### Finding the biaxial strain in the (11-20) plane that gives MgZn4CdS6 (R3m) a target density

For MgZn4CdS6 (R3m), the density should come to 4.074 g/cm³, within 0.004 g/cm³. Calculations with LDA in CP2K 2026.2 determine the biaxial strain in the (11-20) plane needed. Calculations are available only at the following settings: -1, -0.5, 0, +0.5 and +1 %.

The search begins at 0 %, with a result of 4.055 g/cm³. So far the result is too low. It is known that stretching a crystal usually lowers its density. The search therefore continues with -0.5 % and obtains 4.076 g/cm³. With this value inside the tolerance, no further runs are needed.